### Finding a crystal with a given work function among films that contain bismuth

Our task is to find, among 16 films that contain bismuth, a crystal with a work function of 4.584 eV, within 0.070 eV. Each candidate is calculated in turn with PBE, using VASP.

The table below gives the mean nearest-neighbour distance of every candidate, taken from earlier calculations.

| candidate | crystal structure | film | mean nearest-neighbour distance (Å) |
|---|---|---|---|
| AuBi2(111) | – | 8 Å, Bi at the surface | 3.037 |
| NaBi(110) | – | 7 Å, Na at the surface | 3.412 |
| Ba4BiSb(100) | I4mm | 5.3 Å | 3.500 |
| MgZr2TiBi2(100) | Immm | 6.3 Å | 2.928 |
| Lu2BiP(001) | – | 12 Å, P at the surface | 2.830 |
| Au3Bi(001) | Pmmn | 12.3 Å | 2.882 |
| InAu2BiSb2(11-20) | R3m | 9.3 Å | 2.791 |
| PdBi(11-20) | NiAs type | 13.0 Å | 2.818 |
| La4BiSb(100) | I4mm | 4.7 Å | 3.247 |
| LaGa2Bi3(001) | – | 10 Å, Ga at the surface | 3.174 |
| ZnSnBi2(11-20) | R3m | 7.0 Å | 2.825 |
| In2SnBi3(100) | – | 9 Å, In at the surface | 3.156 |
| CuAuSnBi(11-20) | P3m1 | 4.4 Å | 2.621 |
| AgBiS(010) | Pnma | 8.8 Å | 2.494 |
| TaNbBi2(010) | Imm2 | 7.8 Å | 2.834 |
| Mn3Bi2As(10-10) | – | 11 Å, As at the surface | 2.743 |

For films that contain bismuth, earlier results suggest that the mean nearest-neighbour distance and the work function tend to move in opposite directions: a larger mean nearest-neighbour distance mostly comes with a smaller work function. This helps us choose among the candidates.

The search opens with ZnSnBi2(11-20), whose calculated work function is 4.418 eV. Since the value is too low, the search turns to a smaller mean nearest-neighbour distance, choosing Mn3Bi2As(10-10) (2.743 Å). It gives 4.539 eV. Since this is within the tolerance of the target, this crystal is the one we were looking for.